# Finding among crystals of three elements a crystal with a target maximum zone-centre phonon frequency without LO shift

Using r2SCAN in the unnamed code, we calculated the maximum zone-centre phonon frequency without LO shift of one candidate at a time, looking among 12 crystals of three elements for a value of 497.6 cm⁻¹ within 30.0 cm⁻¹.

The mean atomic mass of each candidate was already known and was listed in the table below.

\begin{tabular}{lr}
\hline
candidate & mean atomic mass (u) \\
\hline
Ga3AlN4 (P3m1) & 36.52 \\
W2SiC (P-6m2) & 101.94 \\
AgPN2 (I-42d) & 41.71 \\
AlPO4 (I-4) & 20.33 \\
Fe2NiSn (F-43m) & 72.27 \\
MnCo5Pd2 (I4/mmm) & 70.31 \\
NaSnP (P6\_3mc) & 57.56 \\
GaIn2Bi3 (I-4m2) & 154.38 \\
GaAlP2 (P3m1) & 39.66 \\
SrCaSi (Pnma) & 51.93 \\
TaAlC2 (R-3m) & 57.99 \\
ZnAu2O4 (I4\_1/amd) & 74.76 \\
\hline
\end{tabular}

For crystals of three elements, earlier results indicated that a higher mean atomic mass mostly went with a lower maximum zone-centre phonon frequency without LO shift. We used this to choose among the candidates.

The first candidate was TaAlC2, whose maximum zone-centre phonon frequency without LO shift came out as 760.8 cm⁻¹.

The last value exceeded the target, so ZnAu2O4, with its higher mean atomic mass of 74.76 u, was calculated next, giving 708.4 cm⁻¹.

According to a straight line through the two latest points, the target corresponded to a mean atomic mass near 142.22 u. We chose GaIn2Bi3, whose mean atomic mass of 154.38 u came closest, and obtained 176.6 cm⁻¹.

The linear estimate from the last two runs was a mean atomic mass of about 106.32 u. Among the crystals left, W2SiC, at 101.94 u, was nearest, and its calculation gave 612.2 cm⁻¹.

The search was closed after four runs. Based on what had been computed and on the rule that steered the choice of candidates, a mean atomic mass between 101.94 u and 154.38 u was expected for the wanted crystal. No untried candidate fell between those bounds. The result nearest to the goal was 612.2 cm⁻¹, obtained for W2SiC.